Which of 8 crystals that contain tantalum has a mean nearest-neighbour distance of 2.25 Å, within 0.03 Å? The mean nearest-neighbour distance is calculated for one candidate at a time with SevenNet-0 in SevenNet.

The search is guided by the mean atomic mass, which is known for each candidate and listed here.

| candidate | mean atomic mass (u) |
|---|---|
| LaTaSn2O6 (C2/m) | 65 |
| TaWSi4 (P4/mmm) | 80 |
| Ta3WMo2 (Amm2) | 153 |
| TaNi3 (Pmmn) | 89 |
| Ta2NbC3 (I4/mmm) | 82 |
| Ba3TaGa3Si2O14 (P321) | 47 |
| TaMo (Cmmm) | 138 |
| Ba3Hf2TaO9 (P4/mmm) | 73 |

In earlier results for crystals that contain tantalum, the mean nearest-neighbour distance mostly rises with the mean atomic mass, so that a higher mean atomic mass goes with a larger mean nearest-neighbour distance. The candidates are chosen accordingly.

For the first candidate, LaTaSn2O6, the calculation gives 2.10 Å.

Because the value is too low, the search turns to Ta2NbC3, which has a higher mean atomic mass (82 u). The calculation gives 2.24 Å.

This value matches 2.25 Å within the tolerance, so this crystal is the one that was looked for.